## Matching a target formation energy within crystals of 5 elements

Using LDA in VASP, the formation energy was computed candidate by candidate to find, among 14 crystals of 5 elements, one at -3.0923 eV/atom within 0.1000 eV/atom.

Earlier calculations had provided the volume per atom for every candidate, as summarised in the following table.

```
candidate              volume per atom (Å³)
GeSn2PbSe2S2 (P4/mmm)                 23.91
Cr2WMoPb4O12 (I4/mmm)                 11.79
Mg2Zn4CdCuO8 (Pm)                     11.85
Zn5CdTe2Se3S (Cm)                     23.80
BaSrTiSnO6 (Pmm2)                     12.74
BaSrZrSnO6 (Pmmm)                     13.75
TaNbCr2CN3 (P4mm)                      9.48
AlGaIn2Sb2As2 (Pmm2)                  27.77
Ba3VGa3Si2O14 (P321)                  13.41
Al3Ga5Sb4AsN3 (P3m1)                  20.12
SrCaZrTiO6 (I-4)                      12.05
GaInB2Sb2P2 (P3m1)                    19.79
KNaTaNbO6 (R3)                        12.14
Si3Ge2Sn3PbC3 (Cm)                    19.04
```

Previous results on crystals of 5 elements showed the volume per atom and the formation energy mostly rising together, those with a larger volume per atom having a higher formation energy. This guided the search.

The search started with GeSn2PbSe2S2 and obtained -0.4125 eV/atom. Since the value exceeded the target, the next candidate was chosen with a smaller volume per atom. The calculation for Ba3VGa3Si2O14 (13.41 Å³) yielded -2.9011 eV/atom. From a straight line through the two latest results, the target was expected near a volume per atom of 12.60 Å³. We therefore calculated BaSrTiSnO6, with 12.74 Å³, and obtained -3.0784 eV/atom. This crystal was accordingly the one sought, and no further candidates were examined after three runs.